The question addressed here is at which biaxial strain in the (0001) plane the band gap of Hf2Se3S (P3m1) comes to 1.224 eV within 0.030 eV. Calculations with HSE06 in VASP provide the answer. Before these calculations, the structures had been relaxed using PBE+D3(BJ). Calculations are available only at the settings -2, -1, 0, +1 and +2 %.

A first calculation at 0 % yields 0.972 eV. To learn which way to move from a value below the target, a second calculation is carried out at +2 %. It gives 1.211 eV. The result therefore matches the target of 1.224 eV within the tolerance, and no further runs are needed.